This section determines, by PET-OMat-S calculations in UPET 0.3.1, the pressure that brings the isotopically pure lattice thermal conductivity at 300 K of SiO2 (I-42d) to 27 W/(m K) within 1 W/(m K). Only the settings 0, 2, 4 and 8 GPa can be computed.

A first calculation at 0 GPa returns 13 W/(m K). An extreme setting was used first and gave a value below the target. The search is thus confined to the settings on the opposite side, of which 2 GPa is taken next. It yields 20 W/(m K). A straight line through the two most recent runs puts the target at roughly 4.0 GPa. The next run uses 4 GPa, the closest possible setting, and yields 27 W/(m K). The result lies within the tolerance, so the search ends here.